This search went through 13 crystals that contain silicon to find one with a minimum direct gap of 2.7 eV, within 0.2 eV, with the minimum direct gap obtained for each candidate in turn from PBEsol calculations in the unnamed code. The mean atomic mass of each candidate was already known and is listed below.

| candidate | mean atomic mass (u) |
|---|---|
| SiSn (P6_3mc) | 73.4 |
| Li2SiF6 (P321) | 17.3 |
| SiGeO4 (F-43m) | 27.5 |
| Si3Ge2SnN8 (Cc) | 32.9 |
| SiO2 (P3_221) | 20.0 |
| SiS2 (P3_221) | 30.7 |
| SiGe (P6_3mc) | 50.4 |
| Si3Ge (R3m) | 39.2 |
| Si4GeC5 (P3m1) | 24.5 |
| Si2N2O (Cmc2_1) | 20.0 |
| SiO2 (P4_12_12) | 20.0 |
| SiS2 (I-42d) | 30.7 |
| ZrSi4C5 (P3m1) | 26.4 |

We used a trend seen in earlier results for crystals that contain silicon: a higher mean atomic mass mostly went with a smaller minimum direct gap.

Si2N2O was taken first, and its minimum direct gap came out at 4.9 eV. Because the last result was too high, Si3Ge2SnN8, with a higher mean atomic mass of 32.9 u, was calculated next and gave 2.8 eV. This was the crystal we had been looking for, and the search ended there.